The formation energy was to come to -0.89 eV/atom, within 0.08 eV/atom, for one of 10 crystals that contain hafnium. The candidates were calculated singly with PBEsol in the unnamed code. For each candidate the mean nearest-neighbour distance was known from earlier calculations, as listed in the following table.

| candidate | structure | mean nearest-neighbour distance (Å) |
|---|---|---|
| ZrHfN2 | P-6m2 | 2.2599 |
| HfTiMo2Si4 | C2/m | 2.5193 |
| HfZnBi | P4/mmm | 3.0261 |
| ZrHf3Mo8 | R3m | 2.8022 |
| LaHfN2 | R-3m | 2.3374 |
| Hf2Ti2NbC4N | Imm2 | 2.1892 |
| HfSi2 | fluorite | 2.6774 |
| HfSiO4 | C2/m | 1.7491 |
| ZrHfSi2 | P2_1/c | 2.5763 |
| Hf3CoNiSi3 | Cmc2_1 | 2.4243 |

The choice was guided by earlier results for crystals that contain hafnium, in which a larger mean nearest-neighbour distance mostly went with a higher formation energy.

1. The search began with LaHfN2, which gave -1.71 eV/atom.
2. Being too low, the result pointed to a larger mean nearest-neighbour distance. HfSi2 (2.6774 Å) was calculated next and gave 0.21 eV/atom.
3. From the last two results, a linear estimate placed the target near a mean nearest-neighbour distance of 2.4826 Å. The candidate closest to this, HfTiMo2Si4 with 2.5193 Å, gave -0.45 eV/atom.
4. A straight line through the last two results put the target at a mean nearest-neighbour distance of about 2.4139 Å. Of the candidates left, Hf3CoNiSi3 came nearest, at 2.4243 Å, and gave -0.93 eV/atom.

That result was within the tolerance, and the search among the crystals ended with this one.